The mean nearest-neighbour distance of Ta2WMoS8 (Pmm2) as a function of biaxial strain in the (010) plane: locating a target value

Using PBE+D3(BJ) in VASP 6.6.1, we search for the biaxial strain in the (010) plane at which the mean nearest-neighbour distance of Ta2WMoS8 (Pmm2) equals 2.4131 Å, give or take 0.0010 Å. Calculations are available only at -3, -2, -1 and 0 %, so the answer has to be one of these settings.

The search opens with a run at 0 %, which gives 2.4219 Å. Because stretching a crystal usually moves its atoms apart and the current value is too high, the search moves to -2 %. The result there is 2.4109 Å.

The target lies between the results at -2 % and 0 %, so the next run is at -1 %, between the two. It gives 2.4160 Å. No available setting meets the tolerance. The neighbouring settings -2 % and -1 % bracket 2.4131 Å, yet both miss it. -2 % comes closest, with 2.4109 Å, and linear interpolation puts the target at roughly -1.6 %.